This entry records the search for the strain along [001] under uniaxial stress at which the volume per atom of Ni4SiGe3 (Pmn2_1) reaches 12.56 Å³, within 0.01 Å³. Each run is an LDA calculation performed in Quantum ESPRESSO. Calculations are available only at the following settings: 0, +1, +2 and +3 %.

Starting at 0 %, the value obtained is 12.44 Å³. So far the result is too low. It is known that stretching a crystal usually gives it more volume. The search therefore moves to +1 %, which yields 12.48 Å³. A straight line through the last two runs reaches the target at about +3.0 %. The nearest available setting is +3 %, which gives 12.56 Å³. The deviation from the target is within the tolerance, and the search stops here.